Finding the strain along [0001] under uniaxial stress that gives AlCu (WC type) a desired maximum zone-centre phonon frequency without LO shift

The question addressed here is at which strain along [0001] under uniaxial stress the maximum zone-centre phonon frequency without LO shift of AlCu (WC type) reaches 307.10 cm⁻¹, within 0.90 cm⁻¹, and it is answered by PBE calculations in the unnamed plane-wave code. Calculations are available only at -2.25, -1.5, -0.75 and 0 %, so the answer can be given only in terms of these settings.

The first setting tried is 0 %, which gives 301.70 cm⁻¹. With the first run at one end of the range producing a value that was too low, only settings lying on one side were left to examine. Of these, -1.5 % came next, and the result was 313.35 cm⁻¹.

The last two runs, joined by a straight line, suggest that the target lies at about -0.70 %. The next run therefore uses -0.75 %, the nearest setting available, and gives 307.62 cm⁻¹. At -0.75 %, the calculation gives 307.62 cm⁻¹, which is close enough to 307.10 cm⁻¹, and the search therefore stops after three runs.